Goal: a mean nearest-neighbour distance of 1.94 Å, within 0.05 Å, among 12 crystals of three elements. Candidates are run singly with PET-OMat-S in UPET 0.3.1.

Mean atomic mass is already known for each candidate:

| candidate | mean atomic mass (u) |
|---|---|
| ZrNb6N7 (R-3m) | 53.34 |
| SiGeSn (Imm2) | 73.14 |
| AlIn3P4 (P-4m2) | 61.92 |
| Al2InBi3 (P6/mmm) | 132.62 |
| NbSi4C5 (P3m1) | 26.53 |
| NbV2W (Heusler) | 94.66 |
| FeCoPt2 (P4mm) | 126.23 |
| Na2SeO4 (Fddd) | 26.99 |
| LiSbS3 (R3c) | 44.98 |
| Mg2InTl (F-43m) | 91.95 |
| Al4GaN5 (R3m) | 24.77 |
| HfTa3Si2 (Fmm2) | 129.58 |

In earlier results for crystals of three elements, the mean atomic mass and the mean nearest-neighbour distance mostly rise together. A candidate with a higher mean atomic mass is therefore expected to have a larger mean nearest-neighbour distance.

Starting with Mg2InTl, the calculated mean nearest-neighbour distance is 3.22 Å. To bring the value down, Al4GaN5 (mean atomic mass 24.77 u, so lower) is tried: 1.91 Å. The target is met within the tolerance, and this crystal ends the search.